At what share of S replaced by Se does Li2GeS3 (Cc) have an effective electron mass of 0.33 mₑ, to within 0.01 mₑ? I find out with calculations in CP2K, using PBEsol. Before these calculations I relaxed the crystal structures with a different method, PBE. Calculations can be done at 33.3, 66.7, 83.3 and 100 % and at no other settings.

The first run, at 66.7 %, gives 0.39 mₑ. That is too high, and one run does not show which way to go, so I make a second run at 100 %. It gives 0.33 mₑ. This result lies close enough to 0.33 mₑ, and the search ends after two runs.